### Which of the crystals that contain cobalt came closest to the wanted mean nearest-neighbour distance

Which of 13 crystals that contain cobalt had a mean nearest-neighbour distance of 1.9799 Å, within 0.0300 Å? To find out, we calculated the mean nearest-neighbour distance of one candidate at a time, using LDA in the unnamed plane-wave code. For every candidate, the mean atomic mass was known in advance. It is given in the table below.

| candidate | mean atomic mass (u) |
|---|---|
| Co3NiSi4 (R3) | 43.48 |
| NaCoO2 (R-3m) | 28.48 |
| CoRu3Si8 (Pm-3m) | 48.90 |
| CoPdIr2Si8 (Cmmm) | 64.54 |
| FeCoPd2B4 (Pm) | 46.36 |
| Mn2FeCoB4 (Pm) | 33.49 |
| CoIr2RuSi8 (P2/m) | 64.09 |
| CoSb6Te2 (P-62m) | 116.08 |
| CaMgCo4O8 (Amm2) | 30.58 |
| Mn4FeCo3 (P4/mmm) | 56.55 |
| TiCoNiSi6 (I4mm) | 37.11 |
| Y2Ga8Co (P4/mmm) | 72.23 |
| Fe3CoPd8 (P2/m) | 89.82 |

Our choice was guided by earlier results for crystals that contain cobalt. In those, a higher mean atomic mass had mostly come with a larger mean nearest-neighbour distance.

Our first calculation was for Co3NiSi4, which gave 2.2872 Å.

Too high. We moved to a crystal with a lower mean atomic mass and chose NaCoO2, at 28.48 u. Its result was 1.9954 Å.

This was the crystal we had been looking for, so the search stopped here.